# Finding the biaxial strain in the (0001) plane that gives GaInCu2O4 (P-3m1) a chosen density

We ask at which biaxial strain in the (0001) plane the density of GaInCu2O4 (P-3m1) reaches 6.24 g/cm³ within 0.02 g/cm³, and answer this with MACE-MPA-0 calculations in MACE. We compute this quantity only at -2.4, -1.2, 0, +1.2 and +2.4 %.

At 0 %, the calculation yields 6.02 g/cm³. The value so far is too low. Since stretching a crystal usually lowers its density, the next run uses -1.2 %, which gives 6.13 g/cm³. From a linear estimate, the target lies at about -2.4 %. The nearest setting we can use is -2.4 %, and it yields 6.24 g/cm³. The result meets the tolerance, and no further runs are needed.

We summarize all of these runs below, in the order in which they were made.

```
strain (%)  density (g/cm³)
0                      6.02
-1.2                   6.13
-2.4                   6.24
```